Which of 11 crystals of space group R3m that contain carbon has an elastic constant C12 of 28.6 GPa, within 4.0 GPa? Candidates are calculated one by one with PET-MAD-S 1.6 in UPET. For each candidate, earlier calculations have already given the formation energy:

```
candidate  formation energy (eV/atom)
TiMoSiC                       −0.5161
HfTi3CN3                      −1.7571
Si4PbC5                        0.2009
GePb5C4                        1.2575
ZrNbC                         −0.6325
MgSnTeC                        0.4585
HfTiC                         −0.7297
In2CS                          0.0871
Zr4HfCN4                      −1.8167
GePb5C2                        0.7947
NbVSiC                        −0.4923
```

For crystals of space group R3m that contain carbon, a higher formation energy has mostly come with a lower elastic constant C12 in earlier results, and the choice uses this.

The first candidate is HfTi3CN3. Its elastic constant C12 comes out as 119.6 GPa. The last result is above the target, so the search moves to a higher formation energy. GePb5C2, with 0.7947 eV/atom, gives 30.1 GPa. This is the crystal that was looked for.